Looking among 15 crystals that contain phosphorus for a Young's modulus of 118.02 GPa within 8.00 GPa. Young's modulus is calculated for one candidate at a time, with PET-OMat-S in UPET 0.3.1. The table gives the formation energy of each candidate, taken from earlier calculations.

| candidate | structure | formation energy (eV/atom) |
|---|---|---|
| Cu3PS3 | R3c | -0.14 |
| Na2Re2AsP | P4mm | -0.14 |
| Mg3AsP | Pmm2 | -0.58 |
| In4SbAsP2 | Pmm2 | -0.17 |
| Al4Sb2AsP | Fmm2 | -0.32 |
| In2CdSnP4 | I-42m | -0.17 |
| AlGa4P4N | R3m | -0.39 |
| Al4B4P3N5 | Pm | -0.51 |
| Ga5BP6 | P3m1 | -0.29 |
| In3Bi2P | P3m1 | 0.02 |
| Al7Sb2As2P3 | P1 | -0.42 |
| Al2Ga2PN3 | Fmm2 | -0.69 |
| In5AsP4 | R3m | -0.23 |
| Al3B3PN5 | P3m1 | -0.86 |
| Al2Ga3InP6 | P-4m2 | -0.45 |

For crystals that contain phosphorus, earlier results link a higher formation energy mostly to a lower Young's modulus, which guides the next choice.

The first candidate, In2CdSnP4, gives 79.19 GPa. That is too low, so the next candidate has a lower formation energy: Al4Sb2AsP, with -0.32 eV/atom. It gives 86.98 GPa. The result is too low, so Al7Sb2As2P3 follows, its formation energy lower at -0.42 eV/atom. Result 96.71 GPa. By a straight line through the last two points, the target lies near -0.64 eV/atom in formation energy. Al2Ga2PN3 (-0.69 eV/atom) is nearest and gives 210.30 GPa. The last two results, joined by a straight line, reach the target at a formation energy of approximately -0.47 eV/atom. The next candidate is therefore Al2Ga3InP6 (-0.45 eV/atom), giving 112.28 GPa. This crystal lies within tolerance of the target, and the search is complete.